### Search over biaxial strain in the (001) plane for a given volume per atom of SrTi2PbO6 (I-42m)

The aim is to find the biaxial strain in the (001) plane at which the volume per atom of SrTi2PbO6 (I-42m) reaches 12.398 Å³, within 0.040 Å³. This is determined from PBEsol calculations in VASP 6.6.1. Only the following settings can be computed: 0, +1.5, +3 and +4.5 %.

Starting at 0 %, the result is 11.934 Å³.

The last result is too low. Given that stretching a crystal usually gives it more volume, the search moves to +3 %. This setting yields 12.405 Å³.

This run is within the tolerance. No further settings are tried.

An interpolation between the runs puts the exact value of 12.398 Å³ at about +2.96 %.